For WSi2 (I4/mmm), the goal is a lattice parameter c of 7.9006 Å, with a tolerance of 0.0040 Å. The setting to vary is the share of Si replaced by Fe, and each run is a PET-OMat-S calculation in UPET 0.3.1. The available runs cover 0, 5.56, 10 and 25 % and nothing in between.

The first run, at 10 %, gives 7.9179 Å. To see which way the value moves after a first result that is too high, we add a run at 25 % and obtain 7.9492 Å. A straight line through the last two runs reaches the target at about 1.7 %. The nearest available setting is 0 %, which gives 7.8694 Å. Since the target falls between the values at 0 % and 10 %, we try 5.56 %, which sits between them, and get 7.9009 Å. This lies close enough to the target to end the search.